The question here is which of 9 crystals of space group R3m has an elastic constant C11 of 170 GPa, within 4 GPa. The elastic constant C11 is calculated with EAM in LAMMPS, one candidate at a time. The table below lists the volume per atom for each candidate, taken from earlier calculations.

| candidate | volume per atom (Å³) |
|---|---|
| CoNi2Pd | 12.15 |
| Al2CuAg2 | 15.96 |
| Al3CoNi | 13.14 |
| Fe2Co2Pt | 12.01 |
| TiAl2Cu | 15.92 |
| Fe2Co2Pd | 12.27 |
| Co2Ni2Pt | 11.79 |
| AlCu3Pt | 13.15 |
| Fe2Co2Ni | 11.29 |

The choice was guided by earlier results for crystals of space group R3m, where those with a larger volume per atom mostly had a lower elastic constant C11.

1. The first candidate was Fe2Co2Pd, with an elastic constant C11 of 243 GPa.
2. The value is too high, so the next choice was TiAl2Cu, whose volume per atom is larger at 15.92 Å³. It came out at 137 GPa.
3. Since the result is below the target, I moved to a smaller volume per atom and took AlCu3Pt (13.15 Å³), which gave 168 GPa.

Since that is close enough to 170 GPa, this crystal is the one the search was meant to find, and the search ends after three runs.